Target: Young's modulus of Na (bcc) equal to 15.94 GPa (tolerance 0.50 GPa). Varied: pressure. Method: PBEsol, Quantum ESPRESSO. The permitted settings are 0, 2, 4, 6 and 8 GPa. No other values can be requested.

Starting value: 11.02 GPa at 2 GPa. The result is too low. A second point at 4 GPa is needed to establish the direction. It gives 13.58 GPa. The last two runs, joined by a straight line, give an estimate of 5.8 GPa. At 6 GPa, the nearest setting available, the result is 15.67 GPa. The result matches 15.94 GPa within the tolerance. The search ends after three runs.